For Sr2Ti3PbO9 (P4/mmm), the biaxial strain in the (001) plane was sought at which the density equals 6.235 g/cm³, within 0.008 g/cm³. The answer was obtained from PET-MAD-S 1.6 calculations in UPET. Calculations are restricted to the settings -1, -0.5, 0, +0.5 and +1 %, and no others can be run.

A first run was made at 0 % and gave 6.189 g/cm³. So far the value is too low. The next setting, −0.5 %, was picked on the side indicated by the fact that stretching a crystal usually lowers its density, and it gave 6.230 g/cm³. This agrees with the target of 6.235 g/cm³ within the tolerance. In total, two runs were made.